Following the minimum direct gap of GaInO3 (Cm) as the strain along [001] under uniaxial stress changes, up to the target value

Here the task is to find which strain along [001] under uniaxial stress gives GaInO3 (Cm) a minimum direct gap of 1.07 eV, within 0.01 eV, and PBEsol calculations in SIESTA 5.4.2 do the work. Now, runs can be done at -1.6, -0.8, 0, +0.8 and +1.6 %, but not at any other setting.

We start at 0 %, which gives 1.15 eV. Too high, but one run alone doesn't show the direction, so we try −1.6 % next and get 1.24 eV.

Drawing a straight line through the last two points puts the target near +1.42 %, so we go to +1.6 %, the closest available setting, and get 1.07 eV. So we have hit the target of 1.07 eV within the tolerance, and it took three runs in total.